At which biaxial strain in the plane normal to [111] does the pressure of Mg2Sn (Fm-3m) reach 0.6 GPa, within 0.2 GPa? Calculations with PBE in the unnamed code answer this. Sampling is restricted to -2.5, -1.67, -0.83, +0.42, +0.83, +1.25, +1.67, +2.08 and +2.5 %, with nothing in between.

First run: +1.25 %, giving -0.7 GPa. The value so far is too low. Since stretching a crystal lowers the pressure in it, the next run moves to +0.42 %, which gives -0.2 GPa.

By a linear estimate, the target lies at about -0.91 %. Running at the nearest setting, -0.83 %, yields 0.5 GPa. This falls within the tolerance, so the search for 0.6 GPa ends with three runs.